### Selecting a crystal from crystals of space group P-3m1 by its band gap

The question in this part is which of 8 crystals of space group P-3m1 has a band gap of 1.77 eV, within 0.10 eV, where the band gap is calculated for one candidate at a time with PBE+D3 in SIESTA.

The volume per atom of each candidate is already known from earlier calculations and is listed in the table below.

```
candidate  volume per atom (Å³)
BaAg2S2                    23.9
Mg2SiO4                    10.7
Lu2O3                      12.9
CaZn2P2                    18.8
MgH2O2                      7.9
La2O3                      16.4
BaMg2Sb2                   32.2
CaCd2As2                   23.7
```

Earlier results for crystals of space group P-3m1 show that those with a larger volume per atom mostly have a smaller band gap, and this trend was used to guide the choice of candidates.

I started with CaCd2As2, and its band gap comes out as 0.40 eV. As this is too low, a crystal with a smaller volume per atom was needed, so CaZn2P2 (volume per atom of 18.8 Å³) came next and gave 0.93 eV. A linear estimate from the last two results places the target near a volume per atom of 11.0 Å³. Among the candidates left, Mg2SiO4 is closest at 10.7 Å³, and its result is 4.60 eV. According to a straight line through the last two results, a volume per atom of about 16.9 Å³ should meet the target. The closest of the remaining crystals is La2O3, with 16.4 Å³, which gives 3.86 eV. This brings the search to an end without a result. The computed values and the rule behind the search point to a volume per atom from 16.4 Å³ to 18.8 Å³ for the crystal we want, and the list of untried candidates contains nothing in that window. The closest we came was CaZn2P2, at 0.93 eV.